## A search among crystals of space group P-4m2 for a wanted density

Among 12 crystals of space group P-4m2, which one has a density of 4.2 g/cm³, within 0.3 g/cm³? To answer this, we calculate the density with PBE in VASP 6.6.1, one candidate after another.

Each candidate is listed with its mean atomic mass, which is known beforehand.

| candidate | mean atomic mass (u) |
|---|---|
| CaCuH2 | 26.41 |
| SnBiO2 | 89.92 |
| Hf2WS2 | 120.99 |
| Na3H2 | 14.20 |
| PdPtSe2 | 114.86 |
| Ga2SeS3 | 52.43 |
| Ca2O | 32.05 |
| Al3WB2 | 47.73 |
| GaAlAs2 | 61.64 |
| LaMoC2 | 64.72 |
| HfPdSe2 | 110.71 |
| Hf2W2TeS | 147.39 |

The choice is guided by a trend. For crystals of space group P-4m2, those with a higher mean atomic mass mostly show a higher density. The starting candidate is CaCuH2. The value obtained is 3.8 g/cm³. This is too low. The next candidate should have a higher mean atomic mass. We take Ca2O, with a mean atomic mass of 32.05 u. It gives 1.9 g/cm³. The result for Ca2O moved away from the target, against the rule of thumb. The mean atomic mass is not all that counts. The search continues. To bring the value up, we choose a higher mean atomic mass. GaAlAs2 has 61.64 u and gives 4.3 g/cm³. With this result the target is met. The search ends here.